Find one of 16 crystals of space group Pnnm whose density is 8.502 g/cm³, within 0.300 g/cm³. You compute the candidates one after another using PBEsol in the unnamed plane-wave code.

You start from the known mean atomic masses of the candidates, listed below.

| candidate | mean atomic mass (u) |
|---|---|
| CoTe2 | 104.71 |
| PtSi2 | 83.75 |
| GaS | 50.89 |
| InS | 73.44 |
| MgNb2S4 | 48.34 |
| Cs2O | 93.94 |
| Mo2C | 67.97 |
| RuP2 | 54.34 |
| MgCl2 | 31.74 |
| OsP2 | 84.06 |
| PdSe2 | 88.12 |
| FeSb2 | 99.79 |
| Mg2C3 | 16.93 |
| MnCrBi2 | 131.22 |
| PtGe2 | 113.45 |
| Co2C | 43.29 |

Among crystals of space group Pnnm, those with a higher mean atomic mass mostly have a higher density in earlier results, and this guides our choice.

First you compute PtGe2 and get 10.808 g/cm³.

The value is too high. Next is PdSe2, whose mean atomic mass of 88.12 u is lower, and the result is 7.280 g/cm³.

A straight line through the last two results puts the target at a mean atomic mass of about 96.89 u. Of the candidates left, FeSb2 comes nearest with 99.79 u, and it gives 8.590 g/cm³.

That matches the target of 8.502 g/cm³, and the search ends after three runs.